Using rigid-ion Morse in LAMMPS, I looked for the biaxial strain in the (100) plane that brings the mean nearest-neighbour distance of BaSrTiSnO6 (Pmmm) to 2.1486 Å, to within 0.0030 Å. Keep in mind that we can run it at -1.2, 0, +1.2 and +2.4 %, and at no other setting.

At 0 %, the first calculation gave 2.1544 Å.

The value so far is too high. Since stretching a crystal usually moves its atoms apart, the next setting belongs on the side that corrects this, so I tried -1.2 %, which gives 2.1409 Å.

-1.2 % and 0 % are neighbouring settings, and the target of 2.1486 Å lies between their results, but neither comes within the tolerance. The closer of the two is 0 %, at 2.1544 Å. A straight line between the two results would reach 2.1486 Å at about -0.5 %.